For MgO (rock salt), the thickness of a film with (001) faces is varied until the electron affinity is within 0.02 eV of 1.24 eV. All runs use SCAN in VASP 6.6.1. Calculations are available only at 4.3, 6.4, 8.5 and 10.6 Å.

A first calculation at 10.6 Å gives 1.20 eV.
The search started at an end of the setting range. That run gave a value below the target, so the remaining candidates all lie on one side of it. 6.4 Å is next and gives 1.34 eV.
The target falls between the values obtained at 6.4 Å and 10.6 Å, so the next run is at 8.5 Å. Result: 1.25 eV.
The result matches 1.24 eV within the tolerance. The search ends after three runs.

The following table lists every run described above, in order of execution.

| thickness (Å) | electron affinity (eV) |
|---|---|
| 10.6 | 1.20 |
| 6.4 | 1.34 |
| 8.5 | 1.25 |